**A wanted lattice parameter a for PtSeS (P3m1) by adjusting the pressure**

The question is which pressure gives PtSeS (P3m1) a lattice parameter a of 3.6802 Å, with a tolerance of 0.0006 Å. rev-vdW-DF2 calculations in VASP 6.6.1 settle it. Only the settings 0, 1.5, 3 and 6 GPa are available for calculation, and no values in between can be run.

At 6 GPa, the first calculation gives 3.6584 Å. It is known that pressure usually shortens the lattice parameters. Because the current value is too low, the next run used 1.5 GPa and obtained 3.6784 Å.

Right direction, too small a step. The next run, at 0 GPa, gives 3.6814 Å. The search ends without a match. The target of 3.6802 Å lies between the results for 0 GPa and 1.5 GPa, which are adjacent settings, yet both miss the tolerance. Of the two, 0 GPa comes closest with 3.6814 Å. Linear interpolation puts the target near 0.6 GPa.

All runs are collected in the following table in the order they were carried out.

```
pressure (GPa)   a (Å)
6               3.6584
1.5             3.6784
0               3.6814
```